Locating the strain along [0001] under uniaxial stress at which SrMnFeBiO6 (R3) reaches a target volume per atom

The aim is to find the strain along [0001] under uniaxial stress that brings the volume per atom of SrMnFeBiO6 (R3) to 11.850 Å³, within 0.020 Å³. We answer this with PBE in GPAW. The available settings are limited to -4.5, -3, -1.5 and 0 %.

The first run, at 0 %, gives 12.062 Å³. So far the result is too high. From physics, stretching a crystal usually gives it more volume. This points to −1.5 %, and the run gives 11.961 Å³.

A straight line through the last two runs reaches the target at about −3.1 %. The nearest available setting is −3 %, which gives 11.859 Å³. The result meets the target of 11.850 Å³ within the tolerance, so the search stops after three runs.

We summarize all of these runs in the table below, listed in the order in which they ran.

| strain (%) | volume per atom (Å³) |
|---|---|
| 0 | 12.062 |
| −1.5 | 11.961 |
| −3 | 11.859 |